## Matching a target pressure of FeO (rock salt) through adjustment of the volume per atom

The aim is to determine the volume per atom at which the pressure of FeO (rock salt) reaches -3.8 GPa to within 1.0 GPa. The question is addressed through calculations with PBE in the unnamed code. Runs were possible at 8.213, 8.384, 8.555, 8.726 and 8.897 Å³ only, and the discussion below is confined to these settings.

Beginning at 8.384 Å³, the first run returns 5.1 GPa.

At 8.726 Å³, the calculation gives -4.5 GPa. This setting was selected because the preceding value was too high and because a smaller volume means a higher pressure. The result agrees with the target of -3.8 GPa to within the tolerance, so no further runs are required.